This search looks for the strain along [001] under uniaxial stress that gives AlInO3 (C2/m) a density of 5.323 g/cm³, with a tolerance of 0.004 g/cm³. All runs use PBEsol in VASP. Runs are available only at 0, +1.5, +3 and +4.5 %.

At +3 %, the first result is 5.264 g/cm³. So far the value was too low. The next setting, 0 %, lies on the side indicated by the fact that stretching a crystal usually lowers its density. Its result was 5.324 g/cm³. This lies within the tolerance of the target, so the search ends. By interpolation, the value of exactly 5.323 g/cm³ corresponds to about +0.05 %.